The question for Sr2ZrTiO6 (Amm2) is at which pressure its lattice parameter c reaches 5.6947 Å, within 0.0050 Å. I am answering it with PBEsol calculations in VASP. Runs are possible only at 0, 2, 4 and 6 GPa, so the answer has to come from these settings.

I started at 0 GPa, which gives 5.7915 Å.

The value so far was too high. Since pressure usually shortens the lattice parameters, I moved to 4 GPa, on the side this points to, and obtained 5.7242 Å.

The linear estimate from the last two runs is about 5.8 GPa. At 6 GPa, the nearest setting I can use, the result is 5.6945 Å.

That is close enough to the target of 5.6947 Å, and the search ends here.